So, for Ag (fcc): which share of Ag replaced by Al brings its volume per atom to 17.809 Å³, to within 0.040 Å³? We'll work it out with PBE, using GPAW 26.7.0. We can only run it at 0, 25, 50 and 75 %, so those are the settings to pick from.

Our first run is at 75 %, and it comes out at 16.970 Å³.

Here the first run already used the outermost setting and landed too low. With only one side left to try, we take 25 %, and the result is 17.106 Å³.

Good direction, so we keep going to 0 %, which gives 17.803 Å³.

This is close enough to 17.809 Å³, within the tolerance, so the search is done after three runs.

Here is the whole sequence of runs, first to last.

| share replaced (%) | volume per atom (Å³) |
|---|---|
| 75 | 16.970 |
| 25 | 17.106 |
| 0 | 17.803 |